Which pressure gives Ge3PbTe4 (R3m) a mean nearest-neighbour distance of 2.8419 Å, within 0.0006 Å? Runs with HSE06 in VASP settle this. The runs are restricted to 0, 1, 2 and 3 GPa, and no other settings are available.

The first run, at 0 GPa, gives 2.8495 Å.

At present the value is too high. It is known that pressure usually brings the atoms closer together, so the search moves to 1 GPa. This gives 2.8458 Å.

A straight line through the last two runs reaches the target at about 2.1 GPa. The nearest available setting is 2 GPa, which gives 2.8418 Å.

This is within the tolerance of the target, so the search ends here.